Which of the crystals that contain arsenic has the volume per atom we want

The goal: among 16 crystals that contain arsenic, find a volume per atom of 27.768 Å³. Within 0.500 Å³ is fine. The volume per atom comes from r2SCAN, run in VASP, candidate by candidate. Here's the mean atomic mass of each candidate. That part is known already.

| candidate | mean atomic mass (u) |
|---|---|
| CsCd4As3 (P4/mmm) | 100.91 |
| AlIn7Sb7As (Pm) | 109.87 |
| Al4SbAs2P (Pmm2) | 51.31 |
| GaInAs2 (I-42d) | 83.60 |
| Ga2InAs2P (I-4m2) | 72.51 |
| AlSb2As3 (I-4m2) | 82.54 |
| CaInAs (P6_3/mmc) | 76.61 |
| Ga2AsN (Pmn2_1) | 57.09 |
| GaInAsP (P3m1) | 72.61 |
| Zn6AsP3 (R-3m) | 56.01 |
| Zn4AsPH2O10 (P1) | 29.41 |
| Ga2InAs3 (Cm) | 79.84 |
| TlAuAs2 (P4/mmm) | 137.80 |
| In4SbAsP2 (C2) | 89.74 |
| MgIn2SnAs4 (I-42m) | 84.04 |
| CoAsS (P2/m) | 55.30 |

In crystals that contain arsenic, earlier results link the two. A higher mean atomic mass mostly means a larger volume per atom. We let that steer the choice.

First candidate: Al4SbAs2P. Result: 23.724 Å³.

Too low. So next we want a higher mean atomic mass. That's Ga2InAs2P, at 72.51 u. It gives 23.656 Å³.

That's the wrong way for Ga2InAs2P, even though the rule of thumb said otherwise. So the mean atomic mass isn't everything. The search goes on. Since the result is too low, we choose In4SbAsP2, whose mean atomic mass of 89.74 u is higher. The calculation gives 28.614 Å³.

Draw a straight line through the last two results. Target at a mean atomic mass of about 86.80 u. So we take MgIn2SnAs4, whose mean atomic mass is 84.04 u. That gives 28.050 Å³.

That does it. The value for MgIn2SnAs4 is 28.050 Å³, within range of 27.768 Å³.